# Exercise: adjusting the share of Ge replaced by Si to set the transverse speed of sound of Ge (diamond)

We look for the share of Ge replaced by Si that brings the transverse speed of sound of Ge (diamond) to 3.25 km/s, with a tolerance of 0.10 km/s, using r2SCAN calculations in the unnamed code. The runs are restricted to 0, 37.5, 50, 87.5 and 100 %, and no other settings can be used.

We start at 87.5 %, which gives 4.96 km/s.

The value is too high. A second run, at 100 %, is needed to see which direction helps, and it gives 5.44 km/s.

From a straight line through the two most recent points, the target lies near 43 %. At 37.5 %, the nearest available setting, the result is 3.79 km/s.

A straight line through the last two runs reaches the target at about 17 %. The nearest available setting is 0 %, which gives 3.23 km/s.

The target of 3.25 km/s is met within the tolerance, and the search ends here.

The table below lists every run described above, in the order in which they were carried out.

| share replaced (%) | transverse speed of sound (km/s) |
|---|---|
| 87.5 | 4.96 |
| 100 | 5.44 |
| 37.5 | 3.79 |
| 0 | 3.23 |